## Matching a required transverse speed of sound within crystals that contain magnesium

The search covers 15 crystals that contain magnesium. Transverse speed of sound is calculated successively with SevenNet-l3i5 in SevenNet until a value within 0.07 km/s of 3.61 km/s is found.

The following table lists the known mean atomic mass of each candidate.

```
candidate           mean atomic mass (u)
MgGa2Se2S2 (C2)                    55.12
MgZnCdO3 (P1)                      41.68
MgPbTeSe (R3m)                    109.52
Mg11Co2 (I-43m)                    29.63
Mg2ZnHgO4 (P4mm)                   47.32
Mg2Cd2TeSe3 (Pmm2)                 79.74
Mg2GaNi3 (R-3m)                    49.07
Mg3AlGaO6 (R3m)                    24.15
MgCd2SeS2 (P3m1)                   65.37
MgZn3Ge4O12 (C2)                   35.15
Ca3MgO (Pm-3m)                     32.11
MgZn3Se2S2 (R3m)                   55.31
Mg2GeSnS6 (R3)                     43.23
MgZnAl4O8 (F-43m)                  23.26
MgZnRh4O8 (F-43m)                  44.95
```

In earlier results for crystals that contain magnesium, mean atomic mass and transverse speed of sound mostly move in opposite directions: a higher mean atomic mass means a lower transverse speed of sound. This informs which candidate is tried.

Mg2GaNi3 is calculated first. Result: 2.72 km/s. This is too low, so a crystal with a lower mean atomic mass is next: MgZnAl4O8, with 23.26 u. It gives 4.89 km/s. Fitting a straight line to the last two points gives a mean atomic mass of about 38.48 u. MgZnCdO3, at 41.68 u, is the nearest match left. It yields 2.55 km/s. A straight line through the last two results puts the target at a mean atomic mass of about 33.34 u. Of the candidates left, Ca3MgO comes nearest, at 32.11 u, and it gives 3.10 km/s. The result falls short of the target. The next choice, Mg3AlGaO6, has a lower mean atomic mass of 24.15 u and gives 3.64 km/s. This is the crystal being searched for, and the search ends.